Adjusting biaxial strain in the (10-10) plane to reach a target volume per atom for Co4AgRh (P-6)

I want the biaxial strain in the (10-10) plane that brings the volume per atom of Co4AgRh (P-6) to 12.9 Å³, within 0.1 Å³, and I find it through PBE calculations in VASP. In this workflow I am limited to the settings 0, +1.5, +3 and +4.5 %.

I start at 0 %, which gives 12.7 Å³.

The value so far is too low. Since stretching a crystal usually gives it more volume, I moved to +1.5 %, which gave 12.9 Å³.

The search is complete after two runs, as the result falls within the tolerance.